# Selection of a crystal with a target band gap from crystals of space group Cmmm

To find which of 10 crystals of space group Cmmm has a band gap of 1.035 eV within 0.080 eV, calculations with LDA in Elk 10.4.9 were carried out candidate by candidate. Relaxation of the crystal structures had been carried out with PBE before these calculations.

The mean atomic mass of each candidate is already known and is listed below.

| candidate | mean atomic mass (u) |
|---|---|
| ZrTiO4 | 33.8 |
| TiSiO4 | 23.3 |
| TaAsO4 | 53.3 |
| YIn3N4 | 61.2 |
| NbMo | 94.4 |
| HfTaO4 | 70.6 |
| HfTiO4 | 48.4 |
| TiW | 115.9 |
| Li4BrCl3 | 26.8 |
| TaMo | 138.4 |

Among crystals of space group Cmmm, a higher mean atomic mass has been found in earlier results to go mostly with a smaller band gap, and the choice of candidates was guided accordingly.

For YIn3N4, the first candidate, the calculation gave 0.000 eV. This result is too low, so a candidate with a lower mean atomic mass was taken next: Li4BrCl3, with a mean atomic mass of 26.8 u. It gave 5.101 eV. By a linear estimate from the two latest results, the target corresponds to a mean atomic mass of about 54.2 u. The closest remaining candidate, TaAsO4 at 53.3 u, yielded 1.007 eV. This crystal is thus the one that was looked for, and no further candidates were calculated.